We want to find the isotropic strain at which CdS (zinc blende) has a pressure of 5.03 GPa, give or take 0.50 GPa. The runs use LDA in the unnamed plane-wave code. The settings available for a run are -3, -2.5, -2, -1.5, -1, -0.5, +0.5, +1, +1.5 and +3 %, and nothing in between.

To begin, we calculate at -1.5 %. The result is 3.42 GPa. The result so far is too low. Since compressing the lattice raises the pressure, the next run moves to -3 %, which gives 7.67 GPa. Going by a straight line through the two latest results, the target should be at roughly -2.07 %. So we take -2 %, the nearest available, and obtain 4.74 GPa. The result of 4.74 GPa at -2 % is within tolerance, and the search ends here after three runs.